Runs with PBEsol in the unnamed code are used to locate the pressure at which the lattice parameter a of Ge5Sn3 (Pm) equals 5.970 Å, within 0.003 Å. The calculations can be done at 0, 0.5, 1 and 2 GPa and at no other settings.

At 0 GPa the first run gives 6.004 Å. Value too high at this point. Because pressure usually shortens the lattice parameters, the correction points toward 0.5 GPa. Run at 0.5 GPa: 5.987 Å. Straight-line estimate: 1.00 GPa. Next run at the nearest available setting, 1 GPa. Result 5.969 Å. That meets the target 5.970 Å within tolerance. Search stopped after three runs.

For reference, the full sequence of runs is tabulated below.

| pressure (GPa) | a (Å) |
|---|---|
| 0 | 6.004 |
| 0.5 | 5.987 |
| 1 | 5.969 |